## Finding the strain along [111] under uniaxial stress that gives BP (zinc blende) a target mean nearest-neighbour distance

At which strain along [111] under uniaxial stress does the mean nearest-neighbour distance of BP (zinc blende) reach 1.9539 Å, within 0.0010 Å? You answer this with PET-OMat-S calculations in UPET. For this task, you pick your runs from -1.5, -1, -0.5 and 0 % and from nothing else.

A first calculation at 0 % gives 1.9680 Å. The current value is too high. From physics we know that stretching a crystal usually moves its atoms apart, so -0.5 % is the sensible next choice. It yields 1.9609 Å. A straight line through the two latest points meets the target at roughly -0.99 %. At -1 %, the nearest setting, the result is 1.9540 Å. That meets the target within the tolerance. The search ends here, after three runs.